We ask at which pressure the net spin moment per atom of Cr2HF (P-4m2) reaches 1.02 μB, within 0.01 μB. PBE calculations in GPAW answer this. Calculations are available only at 0, 1.5, 3 and 6 GPa.

Run one uses 0 GPa and gives 1.37 μB. The search began at an end of the available settings. That result exceeds the target. The next candidate is 1.5 GPa, on the only side left. It yields 1.32 μB. The last step went the right way but not far enough. The next run, at 3 GPa, gives 1.02 μB. The target is reached within the tolerance. In total, three runs were made.